# Locating the strain along [100] under uniaxial stress at which Ge4Sn4Te9S3 (P1) reaches a target minimum direct gap

For Ge4Sn4Te9S3 (P1), we search for the strain along [100] under uniaxial stress that brings the minimum direct gap to 0.651 eV within 0.010 eV. Each run is an HSE06@PBE calculation in GPAW 26.7.0. We took the structures as relaxed with rVV10 and did not relax them again. The choice is limited to -4.5, -3, -1.5 and 0 %. Runs at other settings are not possible.

At 0 %, the first calculation gives 0.910 eV. Because the first run already sat at the end of the range and came out too high, every remaining setting lies on one side of it. We therefore continued with −3 % and obtained 0.763 eV. From the last two runs, a linear estimate gives about −5.3 %. At −4.5 %, the nearest available setting, the result is 0.649 eV. The result lies within the tolerance, which completes the search after three runs.

For reference, every run is collected in the following table in the order it was carried out.

| strain (%) | minimum direct gap (eV) |
|---|---|
| 0 | 0.910 |
| −3 | 0.763 |
| −4.5 | 0.649 |